We searched for the pressure at which Cd4TeSeS2 (Pm) had a density of 5.47 g/cm³, allowing a deviation of 0.01 g/cm³. All runs used PBE+D3(BJ) in CP2K. We could only run calculations at 0, 0.5, 1, 1.5 and 2 GPa, so we limited the search to these settings.

We began with a run at 0 GPa, which gave 5.28 g/cm³.
We were too low at this stage. Since pressure raises the density, we moved to 1 GPa, on the side that should correct this. That run gave 5.38 g/cm³.
A linear estimate from the last two runs put the target near 1.90 GPa. We used 2 GPa, the closest setting we could take, and obtained 5.47 g/cm³.
Since this was close enough to the target of 5.47 g/cm³, no further runs were needed.